Using PBE in the unnamed code, the isotropic strain was adjusted from run to run to bring the shortest interatomic distance of HgS (zinc blende) to 2.723 Å, within 0.004 Å. The available settings are limited to 0, +4.39, +4.97 and +5.35 %.

A first calculation at +5.35 % returns 2.733 Å. The current value is too high, and stretching the lattice lengthens the bonds. The search therefore continued with +4.39 %, which produced 2.708 Å. The last two runs, joined by a straight line, point to about +4.97 %. Taking the nearest available setting, +4.97 %, gives 2.723 Å. As this is close enough to the target of 2.723 Å, no further runs were needed.